For Al (fcc), what share of Al replaced by In gives a volume per atom of 24.428 Å³ within 0.400 Å³? Calculations with PET-OMAD-S, done in UPET, will tell us. Only a fixed set of settings is available for the runs, namely 0, 25, 50, 75 and 100 %.

We begin at 100 % and obtain 25.595 Å³. With the starting setting at one extreme and its result too high, the remaining options all lay in one direction. Following that direction, 50 % was run next and gave 21.120 Å³. At 50 % we were on one side of the target and at 100 % on the other. The next run, at 75 %, sits between the two and gives 23.490 Å³. Here the search stops without success. Settings 75 % and 100 % sit next to each other, and their results fall on either side of 24.428 Å³, but neither is close enough. The nearer one is 75 %, which gave 23.490 Å³. Drawing a straight line between the two results puts the target at roughly 86 %.